Matching a required Young's modulus within crystals that contain titanium

I ask which of 10 crystals that contain titanium has a Young's modulus of 67 GPa, within 8 GPa, and calculate the Young's modulus for one candidate at a time with SevenNet-0+D3(BJ) in SevenNet.

Earlier calculations give the following values of volume per atom for the candidates.

| candidate | structure | volume per atom (Å³) |
|---|---|---|
| Sr4ZrTi3O12 | Im-3m | 12.6 |
| MgZrTiO5 | Cmc2_1 | 12.6 |
| Hf2TiSnO8 | Immm | 12.0 |
| Hf2Ti2BrN4Cl3 | Pm | 18.4 |
| TiSnS4 | P3m1 | 20.5 |
| TiO2 | I4_1/amd | 11.5 |
| TiSiO4 | I4_1md | 9.1 |
| Ba3HfTi2O9 | Cmm2 | 13.6 |
| Ti2IBrN2 | Pmm2 | 19.0 |
| Ti2Si3SnO12 | P1 | 15.4 |

Earlier results for crystals that contain titanium show that those with a larger volume per atom mostly have a lower Young's modulus, and I use this to guide the choice.

A first calculation, for TiSiO4, gives a Young's modulus of 341 GPa. To bring the value down I take Ti2IBrN2, whose volume per atom of 19.0 Å³ is larger. It yields 62 GPa. This crystal meets the target of 67 GPa, so the search ends here.